## Search over biaxial strain in the (10-10) plane for a target in-plane stress of KIn9CoNi (P-6m2)

To find the biaxial strain in the (10-10) plane giving KIn9CoNi (P-6m2) an in-plane stress of 1.2 GPa (tolerance 0.2 GPa), a series of PBEsol calculations was run in Quantum ESPRESSO. Settings other than -2.4, -1.2, +1.2 and +2.4 % cannot be run.

The first run, at -1.2 %, gives -1.2 GPa. The current result is too low. Since more stretching needs more tensile stress, the next run uses +1.2 %, on the side this indicates. It gives 1.1 GPa. The deviation from the target is within the tolerance, which ends the search.